Candidates from a set of 10 crystals of three elements are calculated in turn, with PBE+D3 in VASP, until one has an elastic constant C44 within 1.00 GPa of 45.04 GPa.

The mean nearest-neighbour distance of each candidate is known from earlier calculations and is listed below.

\begin{tabular}{lrr}
\hline
candidate & structure & mean nearest-neighbour distance (Å) \\
\hline
CsPbCl3 & cubic perovskite & 3.070 \\
Zn2TeS & P-4m2 & 2.441 \\
CsHgCl3 & cubic perovskite & 2.905 \\
Al3SbAs2 & I-4m2 & 2.518 \\
ZnGeN2 & R-3m & 2.088 \\
ZnSiN2 & R-3m & 1.989 \\
CsCuCl3 & cubic perovskite & 2.691 \\
Cd2TeS & P-4m2 & 2.635 \\
LaHS & P4/nmm & 2.627 \\
CsCaCl3 & cubic perovskite & 2.939 \\
\hline
\end{tabular}

The choice is guided by earlier results for crystals of three elements. In these, a larger mean nearest-neighbour distance mostly accompanies a lower elastic constant C44.

Cd2TeS is calculated first and gives an elastic constant C44 of 16.18 GPa. A value below the target calls for a smaller mean nearest-neighbour distance. The choice is ZnGeN2, whose mean nearest-neighbour distance is 2.088 Å, and its result is 45.70 GPa. The target was 45.04 GPa. This crystal meets it within the tolerance, so the search stops here.